The task is to find the biaxial strain in the (0001) plane at which the density of Hf2CrN3 (P-3m1) reaches 11.429 g/cm³, within 0.020 g/cm³. We answer this with PBE+rVV10L calculations in VASP 6.6.1. The workflow can run calculations only at 0, +1.5, +3 and +4.5 %.

A first run at +1.5 % yields 11.596 g/cm³.

The current value is too high. Since stretching a crystal usually lowers its density, the next setting has to lie on the side that corrects this, which is +3 %. It gives 11.440 g/cm³. With that, the target is reached within the tolerance and the workflow stops.